The task is set for NaSc3HgSb4 (P-43m). At which share of Sb replaced by As does its formation energy come to -0.30 eV/atom, within 0.01 eV/atom? Calculations with PBE in VASP 6.6.1 are used to answer this. The runs are limited to 0, 25, 50, 75 and 100 %.

A first run at 75 % gives -0.47 eV/atom. The value is too low. Which way to go cannot be told from one run. A second run at 25 % gives -0.35 eV/atom. The target is placed at about 4 % by a straight line through the last two runs. The run at 0 %, the nearest setting, gives -0.29 eV/atom. With this, the tolerance is met after three runs. No further runs are made.